The aim is to find the share of S replaced by Se that brings the lattice parameter a of CuAg2C3S3N3 (Cm) to 6.982 Å, to within 0.020 Å. Each run is a calculation with PBEsol in the unnamed plane-wave code. Calculations are available only at 0, 33.3, 66.7 and 100 %.

The first run, at 33.3 %, gives 7.138 Å. The result lies above the target. Since one run cannot show the direction, a second one is made at 66.7 %. It yields 7.225 Å. That moved away from the target. The next run therefore goes to the other side, at 0 %, and gives 6.986 Å. The run at 0 % gives 6.986 Å, which meets the target of 6.982 Å. This ends the search after three runs.